For ZrSi3O8 (P3), we vary the strain along [0001] under uniaxial stress until the band gap matches 5.121 eV to within 0.009 eV, calculated with RPBE in VASP. All structures had been relaxed with r2SCAN prior to these calculations. Calculations are available only at -0.8, 0, +0.8 and +1.6 %.

The search begins at 0 %, with a result of 5.254 eV. The value is too high. To learn which way to move, a second run at −0.8 % is made, giving 5.309 eV.

From a straight line through the last two runs, the target lies near +1.93 %. Running at the nearest setting, +1.6 %, yields 5.123 eV. The search is complete after three runs, since this value matches the target within the tolerance.